**Looking for the right interlayer binding energy among sheets that contain tellurium**

We are looking for a crystal with an interlayer binding energy of 0.2633 J/m², within 0.0070 J/m², among 11 sheets that contain tellurium. The interlayer binding energy of each candidate is calculated with LDA in CP2K, one by one.

From previous calculations, the candidates have these values of layer spacing:

| candidate | form | layer spacing (Å) |
|---|---|---|
| TiTe2 | turned 180°, Te over a deeper Te | 6.68 |
| GaInTe2 | turned 180°, Te over In | 8.57 |
| InTe | turned 180°, Te over a hollow | 8.57 |
| MoTeSe | turned 180°, Te over Mo | 6.66 |
| TiTeSe | parallel, Se over Se | 6.27 |
| VTe2 | turned 180°, Te over V | 6.74 |
| Bi2Te3 | parallel, Te over a deeper Te | 10.06 |
| GeBi2Te4 | turned 180°, Te over Te | 14.95 |
| BiSbTeSe2 | turned 180°, Se over Se | 10.65 |
| Sc2GeTe2Se2 | parallel, Se over Ge | 13.52 |
| MoTe2 | turned 180°, Te over Te | 7.70 |

For sheets that contain tellurium, earlier results show that layer spacing and interlayer binding energy tend to move in opposite directions: a larger layer spacing mostly means a lower interlayer binding energy. We use this to pick the next candidate.

1. BiSbTeSe2 goes first, and its interlayer binding energy comes out at 0.1080 J/m².
2. That is too low, so the next pick has a smaller layer spacing: MoTeSe, at 6.66 Å. It gives 0.2630 J/m².

This crystal fits the target of 0.2633 J/m², and the search ends here.